Target: band gap of 4.71 eV (tolerance 0.20 eV). Candidates: 10 crystals that contain magnesium. Method: optB88-vdW, SIESTA, one candidate per run. Mean atomic mass is already known for each candidate:

```
candidate   structure  mean atomic mass (u)
La2MgCdAg4     P4/mmm                   106
MgZnO2          P-4m2                    30
MgTiO3           C2/c                    24
Mg2SiO4        spinel                    20
Mg4PCl5         P-62m                    31
Mg2SiGeN4         I-4                    26
MgV2ZnF10          C2                    27
Mg2ZnCl6         C2/m                    36
LaMg        CsCl type                    82
Mg2GeSnN4          Pc                    37
```

The choice of the next candidate follows a trend seen in earlier results for crystals that contain magnesium: a higher mean atomic mass mostly comes with a smaller band gap. For LaMg, the first candidate, the calculation gives 0.00 eV. Since the value is below the target, Mg2SiO4 is chosen for its lower mean atomic mass (20 u). Result: 4.78 eV. Search complete: this crystal meets 4.71 eV.